ReWO6 (P4/mmm): pressure required for a target volume per atom

Calculations with PBEsol in VASP serve to find the pressure at which the volume per atom of ReWO6 (P4/mmm) equals 13.383 Å³ within 0.030 Å³. No settings other than 0, 4, 8 and 12 GPa were accessible to the calculations.

A first calculation at 0 GPa gives 13.583 Å³.

The value so far is too high. Since pressure lowers the volume per atom, the next setting is 8 GPa, which gives 13.185 Å³.

A straight line through the last two runs reaches the target at about 4.0 GPa. The nearest available setting, 4 GPa, gives 13.377 Å³.

This is close enough to the target, and three runs suffice.

In order of execution, the runs are as follows.

```
pressure (GPa)  volume per atom (Å³)
0                             13.583
8                             13.185
4                             13.377
```